**Finding the biaxial strain in the (0001) plane that gives WMo3S8 (P-6m2) a target band gap**

For WMo3S8 (P-6m2), we look for the biaxial strain in the (0001) plane that gives a band gap of 1.48 eV within 0.01 eV, using HSE06@PBE calculations in GPAW. The crystal structures stem from an earlier relaxation with rVV10. We restrict the calculations to the settings -2.4, -1.6, -0.8 and 0 %, since the setup admits no others.

We begin with a run at 0 %. It gives 1.38 eV. The first run uses the outermost setting and returns a value that is too low, so every remaining candidate lies on one side of it. The next run uses -0.8 % and gives 1.41 eV. A straight line through the last two runs reaches the target at about -2.67 %. The nearest available setting is -2.4 %, and it gives 1.48 eV. That meets the tolerance, so no further run is needed.